Which of 12 crystals of two elements reaches an effective hole mass of 2.292 mₑ, within 0.100 mₑ? Candidates are calculated one after another with PBE in Quantum ESPRESSO 7.5. The table lists the band gap of every candidate, taken from earlier calculations.

```
candidate,structure,band gap (eV)
Li2Se,antifluorite,2.980
ZnSe,zinc blende,1.139
Si3Ge,P3,0.407
AlP,wurtzite,1.956
BeSe,zinc blende,2.670
Si5Ge,Pmma,0.585
Cs2S3,Cmc2_1,1.363
BaO2,I4/mmm,2.338
Li2Te,antifluorite,2.499
SrF2,Pnma,6.992
NaO,Immm,1.878
PbSe,rock salt,0.433
```

Earlier results for crystals of two elements show that those with a larger band gap mostly have a larger effective hole mass. This guides the choice of the next candidate. Starting with AlP, the calculated effective hole mass is 0.434 mₑ. The result is below target. Next is Li2Se, with a larger band gap of 2.980 eV, giving 0.584 mₑ. The value is too low. SrF2, whose band gap is larger at 6.992 eV, gives 2.263 mₑ. This is close enough to 2.292 mₑ. The crystal sought has been found after three runs.